**Finding the right biaxial strain in the (10-10) plane for the in-plane stress of NbMo3N4 (P-6m2)**

To find the biaxial strain in the (10-10) plane at which NbMo3N4 (P-6m2) has an in-plane stress of 10.80 GPa (within 1.00 GPa), I did a series of r2SCAN runs with VASP. Bear in mind that the only settings available for runs are -2, -1, +1 and +2 %.

At +2 %, the starting point, the result was 14.03 GPa.

Because more stretching needs more tensile stress, a value that is too high tells you which side of the range to search. I therefore went to +1 % and got 7.27 GPa. None of the available settings gets within the tolerance. The target of 10.80 GPa sits between the results for +1 % and +2 %, adjacent settings, and the better of them is +2 % with 14.03 GPa. A linear interpolation suggests the target would be reached at about +1.5 %.